I want to find the pressure at which VW4Si10 (I4/mmm) has a volume per atom of 13.23 Å³, within 0.02 Å³. For this I use PBE in SIESTA. For this question I work with the settings 0, 2, 4, 6 and 8 GPa only, because those are the ones at which a run can be done.

To start, I take 0 GPa and get 13.59 Å³. Since the value is too high and pressure lowers the volume per atom, I shift to 4 GPa. The result there is 13.34 Å³. The linear estimate from the last two runs is about 5.8 GPa. The nearest setting I can use is 6 GPa, and there I obtain 13.22 Å³. The result lies within the tolerance of the target, so I am done after three runs.